**Determination of the biaxial strain in the (11-20) plane at which GeSn3C2 (P6_3mc) attains a target mean nearest-neighbour distance**

The aim is to find the biaxial strain in the (11-20) plane at which the mean nearest-neighbour distance of GeSn3C2 (P6_3mc) equals 2.288 Å to within 0.002 Å. Calculations were performed with PET-OMAD-S in UPET 0.3.1. The computed settings are restricted to -1.5, 0, +1.5 and +3 %.

The initial calculation at 0 % yields 2.262 Å. It is known that stretching a crystal usually moves its atoms apart. As the value so far is too low, the next run used +3 % and yielded 2.287 Å. With this result inside the tolerance, the search is complete. It required two runs.